Goal: find the thickness of a film with (100) faces that brings the band gap of WO3 (P4/ncc) to 1.4 eV within 0.1 eV, using r2SCAN+rVV10 calculations in the unnamed plane-wave code. Runs are available only at 5.2, 7.9, 10.5 and 13.1 Å.

A first calculation at 10.5 Å yields 1.8 eV.

The value is above the target. With only one point I cannot tell which way to move, so I ran a second calculation at 13.1 Å, which gives 1.4 eV.

This value is acceptable, and I stopped the search.